Screening crystals that contain indium for a target volume per atom

The question here is which of 15 crystals that contain indium has a volume per atom of 28.642 Å³, to within 0.800 Å³. I calculated the volume per atom of the candidates one after another with PET-OMat-S, using UPET.

The mean atomic mass of each candidate is already known and is listed in the table below.

| candidate | structure | mean atomic mass (u) |
|---|---|---|
| In3P2N | P3m1 | 70.1 |
| In3SbAs2 | P3m1 | 102.7 |
| Y3Al3In2N8 | Pm | 43.1 |
| Al2In7Ni6 | R3 | 80.7 |
| Ga5In3N8 | P3m1 | 50.3 |
| GaIn4As5 | Imm2 | 90.4 |
| In6SbAs4P | Cm | 95.1 |
| AlGaInBiSb4 | Aem2 | 113.4 |
| Ga3In2As4P | R3m | 76.9 |
| In2Co3Pd3Sn2 | Pmm2 | 96.3 |
| Al2Ga3In3P8 | P3m1 | 53.5 |
| Sc4InN5 | Immm | 36.5 |
| ScAl2InN4 | P2/m | 33.7 |
| InCuAg | P3m1 | 95.4 |
| NaSrInHg | P4/mmm | 106.5 |

Earlier results for crystals that contain indium show that those with a higher mean atomic mass mostly have a larger volume per atom. I used this trend to guide the choice of candidates.

1. I began with ScAl2InN4 and found a volume per atom of 10.321 Å³.
2. The value falls short of the target. I therefore chose a candidate with a higher mean atomic mass, namely In6SbAs4P (95.1 u), and obtained 30.176 Å³.
3. A straight line through the last two results puts the target at a mean atomic mass of about 90.4 u. Of the remaining candidates, GaIn4As5 comes closest, at 90.4 u, and it gave 28.425 Å³.

The crystal thus meets the criterion, and the search was complete after three runs.